The question here is at which pressure the lattice parameter b of Al3Ga3AsP5 (P1) reaches 6.722 Å, within 0.003 Å. We answer it with SevenNet-l3i5 calculations in SevenNet 0.13.0. For this question the available settings are 0, 0.5, 1, 1.5 and 2 GPa. Intermediate values cannot be run.

We start at 0 GPa and obtain 6.777 Å. The result so far is too high, and pressure usually shortens the lattice parameters. On that basis the search continues with 0.5 GPa, which returns 6.763 Å.

A linear estimate from the last two runs puts the target near 1.96 GPa. We run at 2 GPa, the closest setting available, and get 6.723 Å. Since this is within the tolerance, we stop here.

The table below lists all of the runs described above, in the order in which they were made.

| pressure (GPa) | b (Å) |
|---|---|
| 0 | 6.777 |
| 0.5 | 6.763 |
| 2 | 6.723 |